Task: find the biaxial strain in the (0001) plane at which the minimum direct gap of Al4GaP5 (R3m) reached 1.72 eV, within 0.03 eV. Calculations were run with PBE in CP2K. Geometry: relaxed with PBEsol prior to the calculations recorded here. The runs were limited to 0, +1, +2 and +3 %. No other settings were possible.

Started at 0 %. Result: 2.19 eV.

The result of the first run, made at an end of the range of settings, was too high. That left only the settings on one side. +2 % was tried next and gave 1.73 eV.

The search ended here, since the result was inside the tolerance. Total: two runs.